We seek, among 12 crystals of three elements, a crystal whose band gap is 4.75 eV, to within 0.10 eV. Candidates are calculated one after another with HSE06@PBE in GPAW. The calculations start from structures relaxed with another method, LDA.

For each candidate, the mean atomic mass is known in advance, as listed below.

```json
[
  {"candidate": "InAlN2", "structure": "Pmc2_1", "mean atomic mass (u)": 42.5},
  {"candidate": "W3MoO12", "structure": "I4mm", "mean atomic mass (u)": 52.5},
  {"candidate": "Si3Ge3N8", "structure": "C2", "mean atomic mass (u)": 29.6},
  {"candidate": "ZnHgF4", "structure": "Cmmm", "mean atomic mass (u)": 57.0},
  {"candidate": "MgCdS2", "structure": "P3m1", "mean atomic mass (u)": 50.2},
  {"candidate": "InHO2", "structure": "Pnnm", "mean atomic mass (u)": 37.0},
  {"candidate": "HfSiO4", "structure": "I-4m2", "mean atomic mass (u)": 45.1},
  {"candidate": "Na4BrCl3", "structure": "Pmmm", "mean atomic mass (u)": 34.8},
  {"candidate": "InAlN2", "structure": "R-3m", "mean atomic mass (u)": 42.5},
  {"candidate": "K2Sn2Se5", "structure": "C2/c", "mean atomic mass (u)": 78.9},
  {"candidate": "Ag3SbS3", "structure": "R3c", "mean atomic mass (u)": 77.4},
  {"candidate": "Zn5HgTe6", "structure": "P3m1", "mean atomic mass (u)": 107.8}
]
```

Among crystals of three elements, a higher mean atomic mass has in earlier results mostly gone together with a smaller band gap. The search draws on this tendency. We begin with W3MoO12, which gives 2.01 eV. Since the value is too low, the next candidate should have a lower mean atomic mass. For Si3Ge3N8 (29.6 u), the result is 4.72 eV. This meets the target of 4.75 eV within the tolerance. The crystal sought has been found after two runs.